Screening crystals of space group I-42m for a target minimum direct gap

Which of 10 crystals of space group I-42m has a minimum direct gap of 1.8 eV, to within 0.1 eV? To answer this, candidates are calculated one after another with PBE0, using VASP. Prior to these calculations, the crystal structures had been relaxed with r2SCAN.

The table below gives the known mean atomic mass for every candidate.

```
candidate	mean atomic mass (u)
In4AsP3	78.39
Al4AsP3	34.47
CdCu2SnSe4	84.26
CdCu2SiSe4	72.93
GaInAu2S4	88.34
TiAl2PbO6	40.50
GaInCu2S4	54.98
GaInAg2S4	66.07
ZrAl2PbO6	44.84
Al2SnPbO6	47.59
```

Within crystals of space group I-42m, earlier results suggest that the minimum direct gap is mostly smaller where the mean atomic mass is higher. The candidates are chosen with this in mind. The first candidate is CdCu2SiSe4, whose minimum direct gap comes out as 2.2 eV. The result lies above the target. Accordingly, CdCu2SnSe4 was selected, whose mean atomic mass of 84.26 u is higher. Its calculation yielded 1.2 eV. A linear estimate from the last two results suggests a mean atomic mass of roughly 77.46 u. The closest remaining candidate is In4AsP3, with 78.39 u, whose calculation yielded 1.8 eV. As this agrees with the target of 1.8 eV, the crystal in question is the one sought, found after three runs.